Target volume per atom of ZnNiSn2 (P-3m1): determination of the pressure

The pressure is sought at which ZnNiSn2 (P-3m1) has a volume per atom of 19.11 Å³ within 0.08 Å³. Each run is a PET-OMat-S calculation in UPET. Settings other than 0, 2.5, 5 and 7.5 GPa are not available.

A first run at 0 GPa yields 19.72 Å³. The value so far is too high. Since pressure lowers the volume per atom, the next setting is 5 GPa, which gives 18.61 Å³. The last two runs, joined by a straight line, reach the target at about 2.7 GPa. The run at 2.5 GPa, the nearest setting, yields 19.12 Å³. This meets the target within the tolerance, and no further runs are needed.